Target: an effective electron mass of 0.261 mₑ, within 0.010 mₑ. Candidates: 11 crystals of four elements. Method: r2SCAN in the unnamed plane-wave code, one candidate per run.

The band gap of the candidates, from earlier calculations, is listed below.

| candidate | band gap (eV) |
|---|---|
| In2SiGeO7 (Imma) | 2.27 |
| Cd6Te3Se2S (Cm) | 0.95 |
| YAlBN3 (P3m1) | 1.94 |
| Zn3Be2SeS4 (I-4m2) | 3.33 |
| MgCd3Te2Se2 (P3m1) | 0.99 |
| Ag2GeTeS2 (Imm2) | 0.40 |
| K2La2Si3O10 (I4/mmm) | 3.32 |
| KNbWO6 (Imma) | 3.17 |
| Ag2SnSeS2 (Cmc2_1) | 0.46 |
| Sr2HfPbO6 (P4/mmm) | 1.13 |
| Cs4CdAsP (R3m) | 0.92 |

The choice follows a trend from earlier results for crystals of four elements: where the band gap is larger, the effective electron mass is mostly larger. The first candidate is K2La2Si3O10. Its effective electron mass comes out at 0.472 mₑ. Too high, so a crystal with a smaller band gap is tried: In2SiGeO7, at 2.27 eV, which gives 0.266 mₑ. The tolerance is met. The search is complete after two runs.